Here the task is to pick, out of 16 crystals of space group I4/mmm, one whose volume per atom is 14.1 Å³, within 0.4 Å³. Each candidate is run separately with PBE in the unnamed code.

The mean atomic mass is already known for every candidate, as listed below.

```
candidate,mean atomic mass (u)
TiAl2Ni,40.1
CrTl2Pb2O6,88.3
Sc3In2N5,43.5
YSc4N5,33.9
LaPd2Ge2,99.4
TaNbAl2Pb4O12,67.4
VAl3,33.0
Cu2Pt,107.4
Ga2BC2,34.9
ScAg2,86.9
Sr2Cu6P5,54.7
LiAuO,73.3
BaCu2As2,82.9
Pt3W,192.3
Rb2HfI2Cl4,82.8
Ag3Pd,107.5
```

To pick the next candidate, it helps that earlier results for crystals of space group I4/mmm show the volume per atom mostly rising with the mean atomic mass: a higher mean atomic mass tends to mean a larger volume per atom. First up is Pt3W, which gives 15.5 Å³. With the last result too high, Ag3Pd follows (mean atomic mass 107.5 u, which is lower), and it gives 17.1 Å³. Against expectation, Ag3Pd lands further from the target, which shows that mean atomic mass isn't the only factor. Since the result is above the target, I picked CrTl2Pb2O6, with a lower mean atomic mass of 88.3 u, and got 15.4 Å³. The last two results, joined by a straight line, reach the target at a mean atomic mass of about 73.6 u. So next is LiAuO, with 73.3 u, giving 13.9 Å³. It falls within the tolerance, so the crystal has been found.